The question was which of these 12 crystals of space group P2/m that contain oxygen reaches a Young's modulus of 176.3 GPa, give or take 9.0 GPa. I worked through them one by one with SevenNet-l3i5+D3(BJ) in SevenNet. The table below lists the mean nearest-neighbour distance of each candidate, which I took from earlier calculations.

```
candidate  mean nearest-neighbour distance (Å)
GeSn3O8                                   2.00
Si2GeSnO8                                 1.82
TaSbO5                                    1.94
AlGaCu2O4                                 1.88
Si3GeO8                                   1.79
SiGeSn2O8                                 1.89
Bi4Te4SO                                  2.87
ScAlCu2O4                                 1.88
HfCd4SiO8                                 2.05
AlInCu2O4                                 1.90
Cd4SiSnO8                                 2.05
Cd4SiGeO8                                 1.99
```

I chose with one rule in mind: for crystals of space group P2/m that contain oxygen, earlier results show the mean nearest-neighbour distance and the Young's modulus mostly move in opposite directions, so a larger mean nearest-neighbour distance points to a lower Young's modulus. The first crystal I calculated was HfCd4SiO8, which gave 133.8 GPa. That was too low. I tried TaSbO5 next, with a mean nearest-neighbour distance of 1.94 Å, which is smaller, and found 170.7 GPa. So this is the crystal I was looking for, and I stopped after two runs.